The aim is to find the pressure that gives ThFe2 (cubic Laves) a change in volume per atom of -5.21 %, within 0.30 %. This is worked out with a series of calculations using r2SCAN+rVV10 in the unnamed code. The choice is limited to the settings that can actually be calculated, namely 3, 6, 9 and 12 GPa.

At 9 GPa, the first calculation comes out at -7.33 %.

That lies below the target. To see which way to go, a second run is made at 6 GPa, and it gives -5.23 %. With this result inside the tolerance, the search is complete after two runs.